### Setting the volume per atom of SiO2 (P6_222) by biaxial strain in the (10-10) plane

For SiO2 (P6_222), I searched for the biaxial strain in the (10-10) plane that gives a volume per atom of 14.08 Å³, within 0.02 Å³. The runs used PBE in CP2K. Any run would have to use one of -0.75, 0, +0.75 and +1.5 %.

At +1.5 %, the first result is 14.17 Å³. The current value is too high. The relevant fact here is that stretching a crystal usually gives it more volume. Following it, the next setting is +0.75 %. That run gives 14.07 Å³. So the answer is +0.75 %, where the result is 14.07 Å³. The search took two runs.